Sought is the share of Cl replaced by I that brings the formation energy of CsAuCl3 (I4/mmm) to -0.941 eV/atom, to within 0.010 eV/atom, as calculated with PBEsol in Quantum ESPRESSO. Runs can be done only at 0, 33.3, 66.7, 83.3 and 100 %.

Starting at 66.7 %, the result is -0.979 eV/atom. That is too low, and one run alone does not show which way to go, so a second run is made at 0 %. It gives -1.124 eV/atom.

By a linear estimate from the last two runs, the target lies near 84 %. The closest setting available, 83.3 %, gives -0.943 eV/atom. The search therefore ends here, after three runs, with a result close enough to -0.941 eV/atom.

Each run mentioned above appears in the following table, in the order it was made.

| share replaced (%) | formation energy (eV/atom) |
|---|---|
| 66.7 | -0.979 |
| 0 | -1.124 |
| 83.3 | -0.943 |